The density of Ge (diamond) is to reach 5.261 g/cm³, within 0.004 g/cm³, by choice of the biaxial strain in the (001) plane. Runs use PET-OMAD-S in UPET 0.3.1. The settings open to calculation are 0, +0.5, +1 and +1.5 %, and no others.

First run at 0 %: 5.290 g/cm³. So far the result is too high, and because stretching a crystal usually lowers its density, the search moves to +1 %: 5.232 g/cm³.

The last two runs, joined by a straight line, put the target at about +0.50 %. The run at +0.5 %, nearest available, gives 5.262 g/cm³. With 5.262 g/cm³, the run at +0.5 % meets the target after three runs.